## The minimum direct gap of Mo2Te3Se (P3m1) as a function of strain along [11-20] under uniaxial stress

At which strain along [11-20] under uniaxial stress does the minimum direct gap of Mo2Te3Se (P3m1) come to 0.879 eV, within 0.007 eV? We answer this with BLYP calculations in VASP. Before these calculations, we relax the crystal structures with PBE+D3(BJ). Runs are available at -1, 0, +1 and +2 % and at no other setting.

The first run, at +1 %, gives 0.861 eV. The first value falls below the target, and a single run leaves the direction open. A run at +2 % gives 0.827 eV. The last step goes the wrong way, so we try 0 %, on the other side. It gives 0.895 eV. Between 0 % and +1 %, two adjacent settings, the result passes through 0.879 eV. Neither setting comes within the tolerance, and the search ends here. 0 % lies closest with 0.895 eV. A straight line through both results meets the target at about +0.5 %.

The next table gives each run from the description above in its original order.

| strain (%) | minimum direct gap (eV) |
|---|---|
| 1 | 0.861 |
| 2 | 0.827 |
| 0 | 0.895 |